**Search among silicon-doped crystals for a specified substitution energy**

To find which of 10 silicon-doped crystals reaches a substitution energy of 1.71 eV (within 0.10 eV), candidates were run one by one with MACE-MPA-0 in MACE 0.3.16.

Earlier calculations give the change in volume per atom for every candidate, as listed below.

```
candidate,crystal structure,defect,change in volume (%)
ScGa2InO6,R3,"Si-doped, cell of 40 atoms",-2.7
In2SbP,R3m,"Si-doped, cell of 28 atoms",-1.8
GaSb,zinc blende,"Si-doped, cell of 32 atoms",-2.0
LaAl3Ag,I4mm,"Si-doped, cell of 45 atoms",-0.5
YScGaN3,P3m1,"Si-doped, cell of 24 atoms",-1.5
Ga6SbAs3PN,Cm,"Si-doped, cell of 48 atoms",-0.3
GaInN2,R-3m,"Si-doped, cell of 28 atoms",0.9
BaRh2As2,I4/mmm,"Si-doped, cell of 25 atoms",-0.9
Ti3AlC2,P6_3/mmc,"Si-doped, cell of 48 atoms",2.0
Al2InAsP2,P3m1,"Si-doped, cell of 24 atoms",1.3
```

Within silicon-doped crystals, the change in volume per atom and the substitution energy have tended to rise together: those with a larger change in volume per atom mostly have a higher substitution energy. This informs the choice.

The first candidate is Si-doped In2SbP, and its substitution energy comes out as 1.19 eV. That is too low, so a crystal with a larger change in volume per atom is next: Si-doped YScGaN3, with a change in volume per atom of -1.5 %. It gives -0.25 eV. Si-doped YScGaN3 goes against the rule of thumb, showing that change in volume per atom does not fully determine the result. Further candidates follow. With the result too low, the search moves to Si-doped GaInN2, whose change in volume per atom is 0.9 %, a larger value. It yields -1.36 eV. Against expectation, Si-doped GaInN2 lands further from the target. Change in volume per atom alone does not decide the outcome, and the search goes on. Next, Si-doped Ti3AlC2, picked for its larger change in volume per atom of 2.0 % because the last value was too low. It returns 3.54 eV. Linear estimate from the last two results: a change in volume per atom of about 1.6 %. The closest candidate left is Si-doped Al2InAsP2, at 1.3 %, which yields 1.72 eV. That matches the target of 1.71 eV, and the search ends after five runs.